**Determination of the biaxial strain in its plane that yields a prescribed mean nearest-neighbour distance in Zr2VWSe8 (single layer)**

The biaxial strain in its plane at which the mean nearest-neighbour distance of Zr2VWSe8 (single layer) reaches 2.560 Å, within 0.001 Å, is sought here by calculations with PBEsol in the unnamed code. The settings considered here are restricted to 0, +1.2, +2.4 and +3.6 %.

A first calculation at 0 % gives 2.553 Å.

It is known that stretching a crystal usually moves its atoms apart. With the current value too low, the calculation was therefore repeated at +1.2 %, which yielded 2.560 Å. The result is therefore sufficiently close to the target of 2.560 Å, and no further runs were needed.